Selection of a crystal with a chosen ionisation energy from films with (100) faces

This search runs through 13 films with (100) faces to find an ionisation energy of 5.4 eV, allowing 0.2 eV. Calculations with PBEsol in Quantum ESPRESSO are done for one crystal at a time.

The mean nearest-neighbour distance of each candidate is known from earlier calculations and is listed below.

<table>
<tr><th>candidate</th><th>crystal structure</th><th>film</th><th>mean nearest-neighbour distance (Å)</th></tr>
<tr><td>LaGaO3(100)</td><td>Pnma</td><td>5.5 Å</td><td>2.001</td></tr>
<tr><td>La3Ga3S2O7(100)</td><td>–</td><td>8 Å, S at the surface</td><td>2.077</td></tr>
<tr><td>Ca4SbAsO(100)</td><td>I4mm</td><td>4.6 Å</td><td>2.518</td></tr>
<tr><td>Sc2InN3(100)</td><td>C2/m</td><td>20.4 Å</td><td>2.222</td></tr>
<tr><td>TaNbO5(100)</td><td>Pmn2_1</td><td>5.8 Å</td><td>1.865</td></tr>
<tr><td>Pb2TeSe(100)</td><td>C2/m</td><td>7.2 Å</td><td>2.936</td></tr>
<tr><td>NaLaCd4P4(100)</td><td>P2/m</td><td>7.0 Å</td><td>2.605</td></tr>
<tr><td>CsRbO2(100)</td><td>Imm2</td><td>10.5 Å</td><td>2.145</td></tr>
<tr><td>TiO2(100)</td><td>C2/m</td><td>17.5 Å</td><td>1.845</td></tr>
<tr><td>Na3VO4(100)</td><td>I-42m</td><td>10.0 Å</td><td>1.910</td></tr>
<tr><td>ZnSb2O6(100)</td><td>P4_2/mnm</td><td>9.4 Å</td><td>1.972</td></tr>
<tr><td>Y2Sc3N5(100)</td><td>C2/m</td><td>14.2 Å</td><td>2.182</td></tr>
<tr><td>GaIn2As3(100)</td><td>I-4m2</td><td>6.3 Å</td><td>2.552</td></tr>
</table>

Among films with (100) faces, a larger mean nearest-neighbour distance has mostly gone with a lower ionisation energy in earlier results. The choice of candidates follows this.

For the first candidate, Y2Sc3N5(100), the calculated ionisation energy is 3.1 eV.

To raise the value, a candidate with a smaller mean nearest-neighbour distance is taken: TiO2(100), at 1.845 Å. The result is 7.5 eV.

Joining the last two results by a straight line gives a mean nearest-neighbour distance of about 2.006 Å for the target. LaGaO3(100), whose mean nearest-neighbour distance is 2.001 Å, is the nearest remaining choice and gives 5.4 eV.

This crystal fulfils the condition. The search ends after three runs.